We determine, with PET-MAD-S 1.6+D3(BJ) in UPET, the pressure at which WSeS (R3m) attains a density of 8.63 g/cm³ to within 0.04 g/cm³. Calculations are available only at 0, 1, 2 and 3 GPa.

A first calculation at 1 GPa yields 8.74 g/cm³.

The current value is too high, and pressure raises the density. The search therefore moves to 0 GPa, with 8.56 g/cm³. The search ends without a match. The target of 8.63 g/cm³ falls between the results for 0 GPa and 1 GPa, adjacent settings, yet neither is within tolerance. The nearest is 0 GPa (8.56 g/cm³). Interpolating linearly, the target would be reached at about 0.4 GPa.